# Selecting from crystals that contain niobium by volume per atom

Among 8 crystals that contain niobium, one with a volume per atom of 9.188 Å³ (tolerance 0.200 Å³) is sought. The volume per atom is calculated candidate by candidate using PBEsol in the unnamed code. Each candidate's mean atomic mass is available beforehand and is given in the table.

```json
[
  {"candidate": "Ti2Nb (Cmcm)", "mean atomic mass (u)": 62.9},
  {"candidate": "NbAgS3 (R3)", "mean atomic mass (u)": 59.4},
  {"candidate": "NbAl (I4_1/amd)", "mean atomic mass (u)": 59.9},
  {"candidate": "ZrTiNb2B8 (Cmmm)", "mean atomic mass (u)": 34.3},
  {"candidate": "NbVO4 (P2_1/c)", "mean atomic mass (u)": 34.6},
  {"candidate": "ZrTaNb2N4 (P4mm)", "mean atomic mass (u)": 64.3},
  {"candidate": "NbAl2 (I4/mmm)", "mean atomic mass (u)": 49.0},
  {"candidate": "TiNbSi3Ge (C2)", "mean atomic mass (u)": 49.6}
]
```

For crystals that contain niobium, previous results suggest that the volume per atom is mostly larger when the mean atomic mass is higher, and the candidates are chosen with this in mind.

Starting with ZrTaNb2N4, the result is 10.800 Å³. The result exceeds the target, so a crystal with a lower mean atomic mass is needed. NbAgS3, with 59.4 u, gives 19.963 Å³. Contrary to the rule of thumb, NbAgS3 takes the value further from the target. Evidently the mean atomic mass is not the only factor. As the result is too high, the search moves to a lower mean atomic mass, choosing ZrTiNb2B8 (34.3 u). This gives 9.162 Å³. That matches the target of 9.188 Å³, and the search stops after three runs.